## Screening crystals of space group C222 that contain silicon for a target density

This search looks among 12 crystals of space group C222 that contain silicon for one with a density of 6.2 g/cm³, within 0.2 g/cm³. Candidates are calculated one by one with PET-MAD-S 1.6 in UPET 0.3.1.

For each candidate, the known mean atomic mass is shown in the table.

| candidate | mean atomic mass (u) |
|---|---|
| Si5Pb3 | 95.3 |
| TiTa2Si6 | 64.3 |
| TiTa2Si4Ge2 | 74.2 |
| Ti2TaVSi8 | 46.0 |
| Ti2WSi6 | 49.8 |
| TiNb2Si6 | 44.7 |
| Ca2Au3PdSi4 | 89.0 |
| SiGePb2 | 128.8 |
| TiV2Si6 | 35.4 |
| HfTi2VSi8 | 45.8 |
| W2MoSi6 | 70.2 |
| Si2Ge3Sn | 65.5 |

We choose candidates using a trend in earlier results for crystals of space group C222 that contain silicon. In these, the density is mostly higher when the mean atomic mass is higher.

SiGePb2 is the first candidate. It gives 8.5 g/cm³. The value exceeds the target. Si5Pb3, whose mean atomic mass is lower at 95.3 u, is calculated next. It gives 7.1 g/cm³. A linear estimate from the last two results gives a mean atomic mass of about 73.8 u. The closest remaining candidate is TiTa2Si4Ge2, at 74.2 u. It gives 8.4 g/cm³. The result for TiTa2Si4Ge2 moved away from the target, against the rule of thumb. So the mean atomic mass is not all that counts. The search goes on. Since the value is too high, we move to a lower mean atomic mass. The candidate is TiV2Si6 (35.4 u), which gives 4.6 g/cm³. The last two results, on a straight line, put the target near 51.7 u in mean atomic mass. The nearest remaining candidate, Ti2WSi6 (49.8 u), gives 6.1 g/cm³. This crystal is the one we looked for. The search ends here.